### Data on Na2PtH4 (I4/mmm): biaxial strain in the (001) plane and the resulting density

Runs with PET-OMAD-S in UPET 0.3.1 are used to find the biaxial strain in the (001) plane at which Na2PtH4 (I4/mmm) has a density of 4.62 g/cm³, to within 0.01 g/cm³. Calculations are available only at the following settings: -1, 0, +1 and +2 %.

A first calculation at +1 % gives 4.48 g/cm³. It is known that stretching a crystal usually lowers its density. With the current value too low, the next run therefore uses 0 % and returns 4.55 g/cm³.

Drawing a straight line through the last two results gives about -1.0 % for the target. The run is made at -1 %, the nearest available setting, and yields 4.62 g/cm³. That is close enough to 4.62 g/cm³, and no further runs are made. In total three runs were needed.

All of the runs mentioned so far are collected below, in the sequence in which they were made.

| strain (%) | density (g/cm³) |
|---|---|
| 1 | 4.48 |
| 0 | 4.55 |
| -1 | 4.62 |